## A target effective hole mass among crystals of space group R-3m

The aim is to find which of 8 crystals of space group R-3m has an effective hole mass of 0.4 mₑ, within 0.1 mₑ. The effective hole mass is calculated for one candidate at a time with PBE+D3(BJ) in Quantum ESPRESSO 7.5. Earlier calculations give the following values of band gap for the candidates.

```
candidate   band gap (eV)
MgAl2Se2S2          2.284
PbBi6S10            0.564
Bi2TeSe2            0.531
PbI2                2.187
LiAlSe2             1.458
BiSbTeSe2           0.312
ZnSiN2              2.373
ZnGeN2              0.838
```

The next candidate was chosen using a trend from earlier results for crystals of space group R-3m: a larger band gap mostly goes with a larger effective hole mass.

PbI2 is calculated first, with a result of 0.8 mₑ.

Too high, so a crystal with a smaller band gap is tried: ZnGeN2, at 0.838 eV, which gives 0.6 mₑ.

Since the value is too high, the next candidate is BiSbTeSe2, with a smaller band gap of 0.312 eV. Its result is 0.1 mₑ.

A straight line through the last two results suggests a band gap near 0.628 eV. Of those remaining, PbBi6S10 (0.564 eV) is closest, and it gives 0.4 mₑ.

This crystal is therefore the one the search was looking for.